At which strain along [100] under uniaxial stress does the mean nearest-neighbour distance of AlGa2N3 (Immm) reach 2.0295 Å, within 0.0020 Å? This is answered with PET-MAD-S 1.6 calculations in UPET. The available settings are limited to -3, -2, -1 and 0 %.

Starting at −3 %, the calculation gives 2.0225 Å. The result so far is too low, and stretching a crystal usually moves its atoms apart. This points to −1 %, which gives 2.0448 Å.

A straight line through the last two runs reaches the target at about −2.4 %. The nearest available setting, −2 %, gives 2.0336 Å. The search stops with no accepted setting. The results for −3 % and −2 %, which are neighbouring settings, enclose the target of 2.0295 Å, but both miss the tolerance. −2 % gives the nearest value, 2.0336 Å. A linear estimate places the target near −2.4 %.